**Screening of crystals of four elements by effective hole mass**

Using r2SCAN in VASP 6.6.1, the effective hole mass of 9 crystals of four elements is calculated one candidate at a time until one lies within 0.1 mₑ of 1.3 mₑ. The band gap of each candidate, known from earlier calculations, is listed below.

| candidate | structure | band gap (eV) |
|---|---|---|
| AlCdS2Cl | P2/m | 1.783 |
| CsPbICl2 | P4/mmm | 1.895 |
| Zr2TiPb3O9 | Pm | 3.001 |
| Sc2TaNbO8 | I-4 | 3.850 |
| Al2Ga4AsP5 | P1 | 1.834 |
| In4GeP2Te | I-42m | 0.299 |
| Sc3Al2InN6 | C2 | 1.724 |
| TaCu3Se3S | R3m | 1.821 |
| La3AgSiS7 | P6_3 | 2.263 |

The choice is guided by earlier results for crystals of four elements, in which a larger band gap mostly coincides with a larger effective hole mass. A first calculation for In4GeP2Te gives 0.1 mₑ. Being below the target, this calls for a larger band gap. La3AgSiS7, at 2.263 eV, gives 1.3 mₑ. The crystal matches the target value 1.3 mₑ within the tolerance, which ends the search.